Choice of biaxial strain in the (0001) plane for a set minimum direct gap of AlBN2 (P3m1)

This entry seeks the biaxial strain in the (0001) plane at which AlBN2 (P3m1) has a minimum direct gap of 6.12 eV. A deviation of 0.02 eV is accepted. The runs use HSE06@PBE in GPAW. These calculations start from structures relaxed with PBEsol. Only the settings -3, -2, -1 and 0 % are available for runs.

A first calculation at 0 % yields 6.27 eV. The first setting tried was the outermost one available. The value it produced was too high. Only one direction is left open. The next run uses −1 % and returns 6.26 eV. More of the same change is needed. At −3 % the value is 5.93 eV. By a linear estimate, the target lies near −1.8 %. The next run uses −2 %, which is nearest. It gives 6.12 eV. This lies within the tolerance, and the search ends.